Using r2SCAN calculations in VASP, one crystal at a time, we look among 13 crystals of three elements for a mean nearest-neighbour distance of 2.83 Å, within 0.04 Å. For each candidate we already know the mean atomic mass, as shown in the following table.

\begin{tabular}{lrr}
\hline
candidate & structure & mean atomic mass (u) \\
\hline
NaIrS2 & P-3m1 & 69.83 \\
Si4PbC5 & Cm & 37.96 \\
TiTa3Mo4 & Cmm2 & 121.81 \\
Si6GeSn & P-42m & 44.98 \\
MgHgSe2 & R3m & 95.71 \\
Al5NiCu & Cm & 36.74 \\
LiPN2 & I-42d & 16.48 \\
YGaO3 & Pnma & 41.33 \\
B2PN & Cm & 16.65 \\
InRu2Pb3 & Fmmm & 156.43 \\
MnFeBi & P-62m & 106.59 \\
MgPbS2 & P3m1 & 73.91 \\
Sn4C3O & R-3m & 65.86 \\
\hline
\end{tabular}

Earlier results give a useful hint here. For crystals of three elements, a higher mean atomic mass mostly goes together with a larger mean nearest-neighbour distance, so we can use the mean atomic mass of each candidate to guide the choice.

First we calculate LiPN2 and obtain a mean nearest-neighbour distance of 1.75 Å.

We are below the target and therefore move to a higher mean atomic mass. For TiTa3Mo4, at 121.81 u, we find 2.71 Å.

That falls short, so we pick a candidate with a higher mean atomic mass, namely InRu2Pb3 (156.43 u), which yields 2.83 Å.

This crystal is therefore the one we were looking for.